For WMo (R-3m), the Fermi velocity depends on pressure. Which value gives 6.88 ×10⁵ m/s, within 0.01 ×10⁵ m/s? PBE calculations in VASP decide. Only a limited set of settings is available. It consists of 0, 3, 6 and 12 GPa.

We start at 6 GPa. The result is 6.80 ×10⁵ m/s. Below target. To learn which way to move, a second run is made at 0 GPa. It gives 6.71 ×10⁵ m/s. Next comes a linear estimate. The last two runs point to about 11.3 GPa. At 12 GPa, the closest setting, the result is 6.88 ×10⁵ m/s. It meets the tolerance. In total the search took three runs.